# Share of Zr replaced by Ti required for a given density of states near the Fermi level of YZr2Hf (Pmm2)

Calculations with PBE in FLEUR were used to establish at which share of Zr replaced by Ti the density of states near the Fermi level of YZr2Hf (Pmm2) comes to 1.32 states/eV per atom, with a tolerance of 0.01 states/eV per atom. No settings other than 0, 25, 50, 75 and 100 % are accessible in the calculations.

At 50 %, the first calculation yielded 1.23 states/eV per atom. The value falls short of the target, and with a single point the direction of change is unknown. A second calculation at 25 % gave 1.16 states/eV per atom. A straight line through the last two runs reaches the target at about 82 %. The nearest available setting, 75 %, gave 1.29 states/eV per atom. Since the target was approached but not reached, the setting was taken further to 100 %, where 1.32 states/eV per atom was obtained. The required value of 1.32 states/eV per atom is reproduced within the tolerance. No further settings were tried.